The question here is at which biaxial strain in the (001) plane the density of Sr2ZnTeO6 (C2/m) reaches 6.23 g/cm³, within 0.01 g/cm³. We answer it with PET-MAD-S 1.6+D3(BJ) calculations in UPET. The available settings are limited to -0.75, 0, +0.75 and +1.5 %.

The first calculation is done at 0 %. It comes out at 6.17 g/cm³. Our current value is too low, and stretching a crystal usually lowers its density. The search therefore moves to -0.75 %, which gives 6.23 g/cm³. The result falls within the tolerance, so the search is finished after two runs.